# Searching over the biaxial strain in the (0001) plane for a target density in WMo7N8 (P-6m2)

This section shows how the biaxial strain in the (0001) plane needed for a density of 9.75 g/cm³ in WMo7N8 (P-6m2) can be found by calculation. We accept a deviation of 0.02 g/cm³ and use PBE in Quantum ESPRESSO 7.5. It should be kept in mind that runs are possible at -0.8, 0, +0.8 and +1.6 % and at no other settings.

The first run, at 0 %, gives 9.94 g/cm³. The value so far is too high. We know that stretching a crystal usually lowers its density, so the next setting to try is +1.6 %. It gives 9.71 g/cm³.

The runs at 0 % and +1.6 % lie on either side of the target. We therefore choose +0.8 %, which lies between them, and obtain 9.83 g/cm³. The search ends without a setting that meets the tolerance. The target of 9.75 g/cm³ lies between the results for +0.8 % and +1.6 %, which are neighbouring settings, but neither result is close enough. The closer of the two is +1.6 %, with 9.71 g/cm³. A straight line between the two results reaches the target at about +1.33 %.